# Screening crystals of space group R3 for a target minimum direct gap

The workflow calculates the minimum direct gap of 16 crystals of space group R3, one at a time. It stops when a result lies within 0.100 eV of 1.470 eV. The calculations use revTPSS in VASP. The structures used here come from a prior relaxation with PBEsol.

The table below gives the known mean atomic mass of each candidate.

| candidate | mean atomic mass (u) |
|---|---|
| AlGa2InS6 | 47 |
| Sc3InO6 | 35 |
| Sc2AlGaO6 | 28 |
| Si5SnC6 | 28 |
| Li2TaSbO6 | 41 |
| Li2NbBiO6 | 41 |
| Ga2InP3 | 58 |
| Sc3AlO6 | 26 |
| Sc2AlBiO6 | 42 |
| ScAl2InO6 | 31 |
| Li2NbVO6 | 25 |
| Al2GaInS6 | 43 |
| Hf3Ge3N8 | 62 |
| NaNb2CuO6 | 37 |
| Sc3GaO6 | 30 |
| NaNb2AgO6 | 41 |

For crystals of space group R3, earlier results show a trend. Where the mean atomic mass is higher, the minimum direct gap is mostly smaller. The choice of candidates follows this trend.

The search begins with NaNb2AgO6, which gives a minimum direct gap of 2.038 eV. The value is too high. AlGa2InS6 is calculated next, because its mean atomic mass of 47 u is higher. The result is 1.540 eV. The target of 1.470 eV is met by this crystal. The search stops after two runs.